**Locating the biaxial strain in the (001) plane at which Hf2GeSnO8 (Cmmm) attains a prescribed minimum optical phonon frequency**

For Hf2GeSnO8 (Cmmm), the aim is to find the biaxial strain in the (001) plane at which the minimum optical phonon frequency comes to 82.06 cm⁻¹ within 0.50 cm⁻¹. Calculations with PBEsol, carried out in VASP 6.6.1, settle the matter. At our disposal are runs at the settings -0.5, 0, +0.5 and +1 % and at no others, and it is within this set that the answer has to be found.

A first calculation at +1 % yields 87.36 cm⁻¹. The search began at an end of the available settings, where the result proved too high. With every remaining option on the opposite side, the natural next step was +0.5 %, and it produced 84.86 cm⁻¹. The last two runs, joined by a straight line, suggest that the target is reached at about -0.06 %. We therefore take 0 %, the nearest setting, and obtain 81.85 cm⁻¹. This lies within the tolerance, and the search ends here.